This problem asks for the pressure that brings the lattice parameter a of RbBr (rock salt) to 6.69 Å, within 0.02 Å. Each run is a PBE+SOC calculation in Quantum ESPRESSO 7.5. Calculations can be carried out only at the following settings: 0, 1, 2, 3 and 4 GPa.

At 1 GPa, the first calculation yields 6.85 Å. With the value too high, the choice of the next setting follows from physics: pressure usually shortens the lattice parameters. The run at 3 GPa gives 6.64 Å. With the target bracketed by the runs at 1 GPa and 3 GPa, the next setting is 2 GPa, which lies in between. It yields 6.73 Å. Since 2 GPa and 3 GPa are adjacent settings whose results enclose the target of 6.69 Å, and neither lies within the tolerance, no suitable setting exists. The best available is 2 GPa, giving 6.73 Å. A linear estimate between the two results puts the target at about 2.4 GPa.